**Finding the biaxial strain in the (0001) plane at which Na3LiS4 (P-3m1) reaches the wanted band gap**

The question is at which biaxial strain in the (0001) plane the band gap of Na3LiS4 (P-3m1) reaches 1.248 eV, within 0.010 eV. I answer it with vdW-DF-cx calculations in SIESTA. These values use structures that I first relax with LDA. The available runs cover -2.4, -1.2, 0, +1.2 and +2.4 %, with nothing in between.

My first run is at −2.4 %. It gives 1.175 eV. A value below the target came from the very first run, which used an extreme setting. Only the settings on the opposite side are left, and −1.2 % is tried next, giving 1.252 eV. That is within the tolerance, and the search stops here. Interpolating between the runs, exactly 1.248 eV would come at about −1.26 %.